To find the strain along [001] under uniaxial stress that brings the band gap of Sr2ZrSnO6 (I4/m) to 4.980 eV (tolerance 0.009 eV), we ran a series of LAK calculations in VASP 6.6.1. Each structure had been relaxed with PBEsol before the present calculations. Only the settings -1.6, -0.8, 0, +0.8 and +1.6 % are accessible in the present set of runs.

At 0 %, the initial calculation yields 5.065 eV.

A second run at +1.6 %, made because the first value was too high and the direction not yet known, yields 4.975 eV. The result agrees with the target of 4.980 eV within the tolerance, so the search stopped here.